At which pressure does the change in volume per atom of Al2Au (antifluorite) attain -3.25 %, within a tolerance of 0.40 %? This question is addressed by MS2 calculations in GPAW 26.7.0. In the present work, only the settings 4, 8, 12 and 16 GPa were accessible to calculation.

A first calculation is made at 16 GPa, giving -10.20 %. A result that is too low at the outermost setting leaves only one direction open. The subsequent run therefore used 8 GPa, for which the value was -5.83 %. A linear estimate from the last two runs gives about 3.3 GPa. The nearest setting that can be used is 4 GPa, yielding -3.15 %. This value lies within the tolerance, and the search therefore ends after three runs.